The task is to find, among 11 crystals of space group Imm2, a crystal whose longitudinal speed of sound is 6.4 km/s within 0.1 km/s. Each candidate is calculated in turn with PBEsol, using VASP.

Before the search, the volume per atom of each candidate is known from previous calculations, as listed below.

<table>
<tr><th>candidate</th><th>volume per atom (Å³)</th></tr>
<tr><td>Hf4NbC3N2</td><td>11.636</td></tr>
<tr><td>Al2Se2S</td><td>23.653</td></tr>
<tr><td>Sc2AlN3</td><td>12.925</td></tr>
<tr><td>MgZn2SeS2</td><td>21.349</td></tr>
<tr><td>Al4BSb5</td><td>26.799</td></tr>
<tr><td>Al2Ga2InP5</td><td>21.223</td></tr>
<tr><td>Ga3Sb2P</td><td>25.412</td></tr>
<tr><td>Zn3Hg2SeS4</td><td>22.174</td></tr>
<tr><td>Al3Sb2P</td><td>26.009</td></tr>
<tr><td>Cd5TeSe2S2</td><td>27.834</td></tr>
<tr><td>In3Sb2P</td><td>31.272</td></tr>
</table>

For crystals of space group Imm2, earlier results link volume per atom and longitudinal speed of sound: where the volume per atom is larger, the longitudinal speed of sound is mostly lower. This trend guides the choice.

1. For the first candidate, Al3Sb2P, the result is 5.3 km/s.
2. The result is too low. With a smaller volume per atom of 21.223 Å³, Al2Ga2InP5 is next and gives 6.2 km/s.
3. The value falls short of the target. A crystal with a smaller volume per atom is next, Sc2AlN3 with 12.925 Å³, and it gives 8.3 km/s.

The search ends without a match. From the results so far and the rule that guided the search, the wanted crystal should have a volume per atom between 12.925 Å³ and 21.223 Å³. None of the untried candidates falls in that range. The closest result is that of Al2Ga2InP5, with 6.2 km/s.